# Screening crystals of two elements for a target shear modulus

Objective: one of 11 crystals of two elements with a shear modulus of 41.0 GPa, to within 3.0 GPa. Method: PET-MAD-S 1.6 in UPET, one candidate per run. Earlier calculations give the mean nearest-neighbour distance of each candidate:

| candidate | mean nearest-neighbour distance (Å) |
|---|---|
| CsI (CsCl type) | 3.9838 |
| LiZn5 (P-62m) | 2.6576 |
| AlRu (P2_13) | 2.4707 |
| V2W (cubic Laves) | 2.5982 |
| OsO3 (ReO3 type) | 1.8658 |
| LaTe (CsCl type) | 3.4185 |
| AlAs (rock salt) | 2.6360 |
| ZnAl7 (R-3m) | 2.7890 |
| CsBr (P6_3/mmc) | 3.5802 |
| AgAu (P4/mmm) | 2.9188 |
| LaPt2 (cubic Laves) | 2.9288 |

Candidates are ordered using a trend found earlier for crystals of two elements, in which a larger mean nearest-neighbour distance mostly goes with a lower shear modulus. The first calculation, for OsO3, yields 129.3 GPa. This is above the target, so the next candidate has a larger mean nearest-neighbour distance: LaTe, with a mean nearest-neighbour distance of 3.4185 Å. It gives 21.7 GPa. From a linear fit to the last two results, the target corresponds to a mean nearest-neighbour distance near 3.1400 Å. LaPt2, at 2.9288 Å, is calculated next: 39.3 GPa. This crystal is therefore identified as the one sought, and no further candidates are examined.